The target was an electron affinity of 2.586 eV, with a tolerance of 0.090 eV, and the candidates were 11 films that contain phosphorus. Each run used LDA in VASP and covered a single candidate. All crystal structures had been relaxed beforehand with PBEsol. The table below lists the band gap of each candidate, taken from earlier calculations.

| candidate | crystal structure | film | band gap (eV) |
|---|---|---|---|
| Al6As5P(010) | Cm | 12.0 Å | 0.95 |
| BP(10-10) | wurtzite | 5.5 Å | 0.86 |
| NaPN2(110) | I-42d | 8.8 Å | 2.89 |
| In3As2P(110) | – | 13 Å, P at the surface | 0.49 |
| NaLi5P2(11-20) | P3m1 | 4.3 Å | 0.61 |
| Al4SbAs2P(010) | Cm | 4.1 Å | 1.77 |
| AlP(11-20) | wurtzite | 9.7 Å | 1.78 |
| AlPO4(001) | P2_1 | 13.4 Å | 4.54 |
| Ga3AsP2(100) | I-4m2 | 5.8 Å | 0.15 |
| AlGaIn2P4(010) | Cm | 10.0 Å | 1.34 |
| AlGa2In2P5(010) | Imm2 | 7.9 Å | 1.03 |

The choice was guided by earlier results for films that contain phosphorus: among them, a larger band gap mostly came with a smaller electron affinity.

The search started with AlGa2In2P5(010). Its electron affinity was 4.418 eV. Since the last result was too high, a candidate with a larger band gap was taken. For NaPN2(110) (2.89 eV), 2.624 eV was obtained. This crystal fell within the tolerance, so the search was complete after two runs.